At which strain along [0001] under uniaxial stress does the minimum direct gap of Si4SnC5 (P3m1) reach 2.52 eV, to within 0.02 eV? We answer this with PBEsol calculations in VASP 6.6.1. Keep in mind that runs can be done only at -2, -1, 0, +1 and +2 %.

Our first run is at 0 %. It yields 2.46 eV. We are below the target and cannot yet tell which way to move, so we run at -2 %. The result is 2.55 eV.

A straight line through the last two runs reaches the target at about -1.3 %. The nearest available setting is -1 %, which gives 2.51 eV. That is close enough to the target of 2.52 eV, and the search stops.

The table below lists every run described above, in the order in which it was made.

```
strain (%)  minimum direct gap (eV)
0                              2.46
-2                             2.55
-1                             2.51
```